**A target density of states near the Fermi level among crystals that contain platinum**

Of 8 crystals that contain platinum, one is sought whose density of states near the Fermi level is 0.487 states/eV per atom, within 0.010 states/eV per atom. Runs use BLYP in SIESTA 5.4.2, one candidate after another. Before these calculations, each structure was relaxed using r2SCAN.

Known in advance for every candidate is its mean atomic mass, given here.

```
candidate    structure  mean atomic mass (u)
Pt2Mo             Immm                 162.0
Al2Cu5Pt          R-3m                  70.8
NiAgPt2Si4          Pm                  83.6
YGaPt2        P6_3/mmc                 137.2
ScInPdPt         F-43m                 115.3
Al6CuPt         P4/mmm                  52.6
Ni2PtSi3Ge3       Amm2                  68.3
Nb3Pt4          I4/mmm                 151.3
```

Earlier results for crystals that contain platinum show that those with a higher mean atomic mass mostly have a higher density of states near the Fermi level. This guides the choice here, though the rule is drawn from crystals that contain platinum only.

Starting with Al6CuPt, the result is 0.352 states/eV per atom.

Too low. The next candidate should have a higher mean atomic mass, so NiAgPt2Si4 (83.6 u) is tried. It gives 0.321 states/eV per atom.

NiAgPt2Si4 does not follow the guide: its result is further off. Mean atomic mass alone does not decide the matter, and the search continues. Since the value is too low, YGaPt2 is chosen for its higher mean atomic mass of 137.2 u. Its result is 0.479 states/eV per atom.

That result meets the target of 0.487 states/eV per atom, and the search stops after three runs.